At which share of P replaced by Sb does the mean nearest-neighbour distance of Al3In3As2P4 (Cm) reach 2.63 Å, within 0.01 Å? Calculations with PBEsol in VASP answer this. Values are available at 0, 25, 50, 75 and 100 %. Other settings have no entries.

At 50 %, the first run gives 2.50 Å. This is too low. One run does not show which way to go, so a second run is made at 25 %. It gives 2.45 Å. Going the other way, the next run is at 75 %. It gives 2.57 Å. Moving further in the same direction, we run at 100 %. This gives 2.63 Å. This matches the target of 2.63 Å within the tolerance. The search stops after four runs.